The search covers 8 films that contain aluminium, looking for an ionisation energy of 5.84 eV within 0.02 eV. I calculated the ionisation energy for one candidate at a time, with HSE06@PBE in GPAW 26.7.0. Before these calculations, the structures were relaxed with PBE, which is a different method from the one used for the values here.

We already have the band gap of each candidate from previous calculations. They are:

```
candidate         crystal structure                   film  band gap (eV)
Al4Ga2As3P3(100)                  –  8 Å, P at the surface           1.93
GaAlP2(100)                   P-4m2                  9.7 Å           1.74
Al2SbAs(11-20)                  R3m                 10.6 Å           1.11
AlGaInP3(010)                    Cm                  6.0 Å           1.35
Al2AsP(11-20)                  P3m1                  7.9 Å           2.52
Al2GaIn2P5(010)                  Cm                  6.0 Å           1.33
AlAgO2(11-20)                  R-3m                  8.7 Å           2.67
Al4GaAs5(100)                  Imm2                  8.1 Å           1.84
```

For films that contain aluminium, earlier results suggest a trend: the band gap and the ionisation energy tend to rise together, so those with a larger band gap mostly have a higher ionisation energy. This guides which one to pick.

1. For the first run I took Al2SbAs(11-20), and the result is 5.29 eV.
2. The result is below the target. I therefore moved to a crystal with a larger band gap, namely Al4Ga2As3P3(100) (1.93 eV), which gives 5.83 eV.

This is close enough to the target of 5.84 eV, so the search ends here, after two runs.